**Matching a prescribed lattice parameter a within crystals of space group I-42d that contain selenium**

Which of 11 crystals of space group I-42d that contain selenium has a lattice parameter a of 5.992 Å, to within 0.020 Å? The lattice parameter a is obtained candidate by candidate from PBEsol calculations in GPAW.

The mean atomic mass of each candidate is already known and is listed below.

```
candidate	mean atomic mass (u)
LiAlSe2	48.0
AlAgSe2	73.2
Be2SeS	32.3
TlCuSe2	106.5
Hg2SeS	128.1
MgCdSe2	73.7
AlCuSe2	62.1
SnSe2	92.2
GaCuSe2	72.8
NaInSe2	73.9
InCuSe2	84.1
```

Earlier results for crystals of space group I-42d that contain selenium show that those with a higher mean atomic mass mostly have a larger lattice parameter a. This trend guides the choice of candidates.

The initial calculation, for NaInSe2, yields 6.767 Å.

A result above the target calls for a crystal with a lower mean atomic mass. The next candidate, Be2SeS (32.3 u), gives 4.995 Å.

Following a straight line through the two most recent results leads to a mean atomic mass near 55.7 u. The next candidate is therefore AlCuSe2, at 62.1 u, giving 5.569 Å.

The value lies below the target. The search therefore moves to MgCdSe2, with a higher mean atomic mass of 73.7 u, and obtains 5.993 Å.

This crystal is therefore the one sought, and the search ends.